At which share of I replaced by Cl does the mean nearest-neighbour distance of ZnTl2I4 (P2_1) reach 2.5844 Å, within 0.0100 Å? Calculations with PBE in VASP answer this. Runs are possible at 0, 25, 50, 75 and 100 % and at no other setting.

The search begins with a run at 0 %, which gives 2.8913 Å. Next comes 25 %, which gives 2.7226 Å. It is chosen because the first run, made at the extreme setting, gave a value that was too high, so only settings on the opposite side are left to try. The linear estimate from the last two runs is about 45 %. The closest setting we can use is 50 %, and there the result is 2.6614 Å. A straight line through the last two runs reaches the target at about 81 %. The nearest available setting is 75 %, which gives 2.6032 Å. The last step went the right way but not far enough, so the next run is at 100 %, further on. It gives 2.5554 Å. Between the neighbouring settings 75 % and 100 % the result passes the target of 2.5844 Å, but neither of them lands within the tolerance. Of the two, 75 % comes closest, giving 2.6032 Å. Drawing a straight line between the two results, the target would be reached at about 85 %.